This section determines, by rev-vdW-DF2 calculations in CP2K, the share of Mg replaced by Sr for which the mean nearest-neighbour distance of MgSe (rock salt) is 3.076 Å, within 0.020 Å. Runs are restricted to the settings 0, 25, 50, 75 and 100 %.

At 100 %, the first run yields 3.140 Å. At the limit of the range the value obtained was higher than required. The search therefore moves inward to 75 %, for which the calculation gives 3.077 Å. As this is within the tolerance of the target value, no further runs were made. The search required two runs.